For CsAu (CsCl type), we look for the strain along [111] under uniaxial stress at which the mean nearest-neighbour distance comes to 3.4602 Å, within 0.0040 Å. Each run is a calculation with LDA in VASP. Calculations are available only at the following settings: -2.25, -1.5, -0.75 and 0 %.

Our starting point is 0 %, which gives 3.5127 Å.

The value so far is too high. Since stretching a crystal usually moves its atoms apart, the next setting should lie on the side this indicates, so we try -0.75 %. It gives 3.4864 Å.

A straight line through the last two runs reaches the target at about -1.50 %. The nearest available setting is -1.5 %, which gives 3.4600 Å.

The search therefore ends after three runs, since the result is within the tolerance.

The runs described above are set out in the next table, in the same order in which they were carried out.

| strain (%) | mean nearest-neighbour distance (Å) |
|---|---|
| 0 | 3.5127 |
| -0.75 | 3.4864 |
| -1.5 | 3.4600 |